At what strain along [001] under uniaxial stress does W2Si3Ge (Cm) reach a density of 10.29 g/cm³, within 0.01 g/cm³? Calculations with PBEsol in CP2K 2026.2 can answer that, as follows. Runs can be set up at -1, 0, +1 and +2 %, but not at any setting other than these.

A first run at 0 % comes out at 10.41 g/cm³.

The value so far is too high. Since stretching a crystal usually lowers its density, the next setting to try is +1 %, which gives 10.35 g/cm³.

Drawing a straight line through the last two points puts the target near +2.0 %. I used +2 %, the closest available setting, and got 10.29 g/cm³.

That falls within the tolerance around the target, which ends the search.